**Screening crystals with the Heusler structure that contain germanium for a chosen elastic constant C12**

Among 10 crystals with the Heusler structure that contain germanium, we look for an elastic constant C12 of 279.2 GPa within 8.0 GPa. Candidates are run one after another, with SevenNet-l3i5 in SevenNet. For each candidate, the volume per atom is known from earlier calculations:

| candidate | volume per atom (Å³) |
|---|---|
| Ni2RuGe | 12.7 |
| ZnAg2Ge | 17.8 |
| Co2PdGe | 12.8 |
| Co2PtGe | 12.8 |
| Zr2TiGe | 19.7 |
| Co2ReGe | 12.6 |
| CuPd2Ge | 14.4 |
| LiPd2Ge | 14.1 |
| CdAg2Ge | 19.5 |
| Ru2SiGe | 13.3 |

Earlier results show a trend for crystals with the Heusler structure that contain germanium. A larger volume per atom usually comes with a lower elastic constant C12. We choose candidates with this in mind. We calculate LiPd2Ge first and get 120.4 GPa. That falls short. A smaller volume per atom should help, so we take Co2ReGe with 12.6 Å³. It yields 281.4 GPa. That matches 279.2 GPa. The search ends after two runs.